Which strain along [001] under uniaxial stress gives AlRu (CsCl type) a volume per atom of 13.24 Å³ within 0.01 Å³? Calculations with PET-MAD-S 1.6 in UPET answer this. Only -1.6, -0.8, 0, +0.8 and +1.6 % can be used as settings for the runs.

We start at -1.6 % and obtain 13.16 Å³.

The value so far is too low. Since stretching a crystal usually gives it more volume, the next run uses 0 %, which gives 13.24 Å³. With the result this close to 13.24 Å³, within the tolerance, no further runs are needed. The search took two runs.